From a pool of 13 crystals that contain indium, one candidate at a time is calculated with LDA in CP2K, with the goal of finding a formation energy of −0.549 eV/atom to within 0.090 eV/atom.

The mean nearest-neighbour distance of each candidate, known from earlier calculations, is listed below.

```
candidate       structure  mean nearest-neighbour distance (Å)
GaIn2Sb2As          I-4m2                                 2.64
ScInP2             P4/mmm                                 2.65
GaInSb2              C222                                 2.86
In2TeSe              P3m1                                 2.72
InBi2SbTe4S2           Pm                                 2.86
InBiSb           P6_3/mmc                                 3.15
Sc2Al6Ga3InP12         P1                                 2.36
MnInF4              P-43m                                 1.95
Al2GaInO6              Cm                                 1.84
KIn9Co2            P6/mmm                                 2.74
AlIn4AsP4              Cm                                 2.47
In2CuAg              Pmm2                                 2.77
In2SbP               R-3m                                 2.80
```

Among crystals that contain indium, previous calculations show that a larger mean nearest-neighbour distance generally accompanies a higher formation energy. The selection is informed by this correlation. We begin with In2SbP, for which the formation energy is −0.023 eV/atom. With the value too high, a smaller mean nearest-neighbour distance is sought, and GaIn2Sb2As (2.64 Å) is selected. It returns −0.141 eV/atom. Joining the two most recent results with a straight line indicates a mean nearest-neighbour distance of roughly 2.09 Å. MnInF4, at 1.95 Å, is the closest remaining choice and returns −2.128 eV/atom. A straight line through the last two results places the target at a mean nearest-neighbour distance of about 2.50 Å. Of the remaining candidates, AlIn4AsP4 (2.47 Å) comes closest and gives −0.287 eV/atom. A linear estimate from the last two results suggests that the target corresponds to a mean nearest-neighbour distance near 2.40 Å. The nearest remaining candidate is Sc2Al6Ga3InP12, with 2.36 Å, which yields −0.557 eV/atom. This crystal therefore meets the criterion of −0.549 eV/atom, and the search concludes after five runs.